This section searches 10 films with (110) faces for one whose surface energy is 0.909 J/m², within 0.070 J/m². Each candidate is calculated in turn with PET-OMAD-S in UPET 0.3.1. The following table lists the mean nearest-neighbour distance of each candidate, taken from earlier calculations.

```
candidate     crystal structure   film  mean nearest-neighbour distance (Å)
Sc2ZnPb(110)             P4/mmm  9.8 Å                               2.8895
NaAuPb(110)                Fmmm  9.8 Å                               2.8848
VZn2Au(110)              P4/mmm  7.7 Å                               2.6222
WMoSi4(110)                Cmme  7.8 Å                               2.4479
ScAlN2(110)              P4/mmm  6.4 Å                               2.0621
ScPdSb(110)        half-Heusler  8.9 Å                               2.6437
MgS(110)              rock salt  5.5 Å                               2.5349
ScB2N3(110)                C2/m  7.6 Å                               1.5112
ZrN(110)              rock salt  8.1 Å                               2.1791
TiTaVC3(110)               I4mm  6.5 Å                               2.0647
```

Since earlier results for films with (110) faces show that those with a larger mean nearest-neighbour distance mostly have a lower surface energy, the mean nearest-neighbour distance of each candidate offered a guide to where its surface energy would lie.

Starting with WMoSi4(110), the calculation gives 2.714 J/m². The result is too high. Turning to a larger mean nearest-neighbour distance, the next candidate is Sc2ZnPb(110) (2.8895 Å), which gives 0.947 J/m². With this, the search has found the crystal it was looking for after two runs.